The aim is to find which of 9 crystals that contain tantalum has a minimum direct gap of 3.499 eV, to within 0.080 eV. The minimum direct gap is calculated for one candidate at a time with PBEsol in Quantum ESPRESSO. These calculations start from structures that had already been relaxed with PBE. The candidates are listed below with their mean atomic mass, which is already known.

| candidate | structure | mean atomic mass (u) |
|---|---|---|
| LiTa2AgO6 | R3 | 57.3 |
| Li2TaAsO6 | R3 | 36.6 |
| LaTiTaO6 | P312 | 51.5 |
| Li2TaPO6 | R3 | 32.2 |
| Li2TaSbO6 | R3 | 41.3 |
| TaPb2BiO6 | Fm-3m | 90.0 |
| Li2TaNbO6 | R-3 | 38.4 |
| TaBiO4 | P-4m2 | 75.7 |
| TaAlO4 | C2/m | 45.3 |

The choice is guided by earlier results for crystals that contain tantalum: in these, the minimum direct gap is mostly smaller where the mean atomic mass is higher.

The first candidate is TaAlO4, with a minimum direct gap of 4.378 eV.

Since this lies above the target, the next candidate is LiTa2AgO6, with a higher mean atomic mass of 57.3 u. It gives 2.358 eV.

A straight line through the last two results puts the target at a mean atomic mass of about 50.5 u. Of the candidates left, LaTiTaO6 comes nearest (51.5 u), and it gives 3.517 eV.

This crystal is therefore the one that was looked for, and no further candidates need checking.